**Target minimum direct gap in films that contain germanium**

Goal: find one of 11 films that contain germanium with a minimum direct gap of 1.276 eV, within 0.040 eV. Candidates are calculated one by one with PBEsol in GPAW.

Below is the mean nearest-neighbour distance for each candidate. These values come from earlier calculations.

| candidate | crystal structure | film | mean nearest-neighbour distance (Å) |
|---|---|---|---|
| MgGeN2(11-20) | R-3m | 8.9 Å | 1.9949 |
| ZnGeAs2(11-20) | R3m | 8.0 Å | 2.3942 |
| Ge2SnS3(11-20) | P3m1 | 5.8 Å | 2.4050 |
| Si3Ge2C(100) | Imm2 | 3.6 Å | 1.9890 |
| BeGeAs2(11-20) | R3m | 3.8 Å | 2.2517 |
| Ge2Sb2Te5(100) | P-1 | 10.2 Å | 2.7913 |
| GeSnO4(010) | P2_1/c | 7.4 Å | 1.8832 |
| GeO2(100) | P4_12_12 | 7.4 Å | 1.7649 |
| Ge4TeSeS2(010) | Cm | 9.9 Å | 2.4813 |
| Ge2TeSe(11-20) | R3m | 4.1 Å | 2.6181 |
| LiGaGe(11-20) | P6_3mc | 4.2 Å | 2.5350 |

The search relies on a rule for films that contain germanium. From earlier results, those with a larger mean nearest-neighbour distance mostly show a smaller minimum direct gap.

First candidate: Ge4TeSeS2(010). Result: 0.737 eV.

This is too low. So a crystal with a smaller mean nearest-neighbour distance is next: BeGeAs2(11-20), with 2.2517 Å. It gives 1.295 eV.

The search is complete. This is the crystal it was looking for.